Here the pressure is varied until the volume per atom of Pd2Se3S (Pc) lies within 0.1 Å³ of 18.9 Å³. Every run uses rev-vdW-DF2 and the program VASP. The calculations can be carried out only at the following settings: 0, 1, 2 and 3 GPa.

Starting at 0 GPa, the result is 20.6 Å³. Our value is too high at this stage. Since pressure lowers the volume per atom, the next setting to try is 2 GPa, and it gives 19.1 Å³. The last step went the right way but not far enough, so we go further, to 3 GPa. This gives 18.9 Å³. This lies within the tolerance, so we are finished after three runs.

The runs described above are listed in the table below, in the order in which they were carried out.

| pressure (GPa) | volume per atom (Å³) |
|---|---|
| 0 | 20.6 |
| 2 | 19.1 |
| 3 | 18.9 |